Finding the pressure that gives Si (diamond) a chosen maximum zone-centre phonon frequency without LO shift

The task is to find the pressure at which Si (diamond) has a maximum zone-centre phonon frequency without LO shift of 531.4 cm⁻¹. A result within 1.0 cm⁻¹ counts. We use PBE in CP2K. Runs are possible at 0, 1.5, 3, 4.5 and 6 GPa, and at no other setting.

Run one, at 0 GPa, gives 509.2 cm⁻¹. The first run sat at the edge of the available settings. Its result was too low, so every remaining candidate lies on one side. We try 1.5 GPa and get 517.2 cm⁻¹. Fit a straight line to the last two points. The target falls at roughly 4.2 GPa. So we run at 4.5 GPa, the nearest setting. We get 532.0 cm⁻¹. That meets the tolerance. No further runs are needed.